### MoB2 (P6_3/mmc): pressure required for a target lattice parameter a

The task is to find the pressure that brings the lattice parameter a of MoB2 (P6_3/mmc) to 2.981 Å, within 0.005 Å, with PW91 calculations in VASP. No settings other than 0, 4, 8 and 16 GPa were accessible to the calculations.

At 0 GPa, the first run yields 3.019 Å. Since pressure usually shortens the lattice parameters and the present value is too high, 8 GPa is the natural next setting. It yields 2.991 Å. The last step went the right way but not far enough, so the next run is at 16 GPa. It gives 2.966 Å. The target of 2.981 Å lies between the results for the neighbouring settings 8 GPa and 16 GPa, yet neither comes within the tolerance. The closer is 8 GPa, with 2.991 Å, and a straight line between the two results reaches the target at about 11.2 GPa.

Each run described above appears in the table below, in the order carried out.

```
pressure (GPa)	a (Å)
0	3.019
8	2.991
16	2.966
```